# A target effective hole mass among crystals of space group Pm

Goal: find, among 13 crystals of space group Pm, a crystal whose effective hole mass is 0.552 mₑ within 0.070 mₑ. Calculations use LDA in GPAW, one candidate at a time.

Earlier calculations already give the band gap of every candidate, listed below.

```
candidate      band gap (eV)
ZrHf3Pb4S12            0.923
Mg3Cd4HgTe8            0.828
Si2GeN4                3.780
Mg3Cd4HgSe8            0.740
Cd8Se7S                0.476
TaVO5                  0.744
BaSrTe2O6              1.914
Zn5CdHg2Te8            0.457
Ta3VO10                1.080
Al3InN4                2.281
Zn8Cd2TeSe4S5          0.888
Ga2Sb2As3P             0.606
Al2In2As3P             0.710
```

Earlier results for crystals of space group Pm show that those with a larger band gap mostly have a larger effective hole mass. This guides the choice among the candidates.

A first calculation on Ta3VO10 returns 2.321 mₑ. The result lies above the target, so the search moves to a smaller band gap. Zn5CdHg2Te8, at 0.457 eV, gives 0.120 mₑ. The two most recent results, joined by a straight line, point to a band gap of roughly 0.579 eV. Ga2Sb2As3P, with 0.606 eV, is the nearest remaining candidate, and its calculation gave 0.371 mₑ. The result lies below the target, so the search moves to a larger band gap. Zn8Cd2TeSe4S5, at 0.888 eV, gives 0.315 mₑ. This goes the wrong way, with Zn8Cd2TeSe4S5 further from the target than the previous candidate. More than band gap matters here, and the search carries on. With the value too low, ZrHf3Pb4S12 comes next for its larger band gap of 0.923 eV, and it gives 0.563 mₑ. Close enough to 0.552 mₑ. This crystal is the one, found after five runs.